## SrC2 (I4/mmm): the thickness of a film with (110) faces required for a prescribed electron affinity

The aim was to find the thickness of a film with (110) faces that brings the electron affinity of SrC2 (I4/mmm) to 2.489 eV, within a tolerance of 0.020 eV, on the basis of r2SCAN calculations carried out in GPAW. Runs can be carried out only at 5.8, 8.7, 11.6 and 14.6 Å, with no intermediate settings.

The first run, at 14.6 Å, gives 2.804 eV. With the first run placed at one end of the range of settings and its result too high, all remaining candidates lie on a single side. Among them, 11.6 Å comes next, and it gives 2.761 eV. The last step went in the right direction but not far enough, so we continued further to 8.7 Å, which gives 2.665 eV. This moves toward the target without reaching it, and the next run, further on at 5.8 Å, yields 2.486 eV. With this result inside the tolerance, the search stops, having taken four runs in total.